For Al2PN (R3m), the aim was to find the biaxial strain in the (0001) plane at which the volume per atom came to 15.353 Å³, to within 0.040 Å³. This was done by calculations with optB86b-vdW, using VASP 6.6.1. No settings other than -1.5, -0.75, 0, +0.75 and +1.5 % could be used for the runs.

Starting at 0 %, the calculation gave 15.148 Å³.

Because stretching a crystal usually gives it more volume, and the value up to this point was too low, +0.75 % was taken as the next setting. It yielded 15.329 Å³.

This result met the target of 15.353 Å³ within the tolerance, which ended the search after two runs.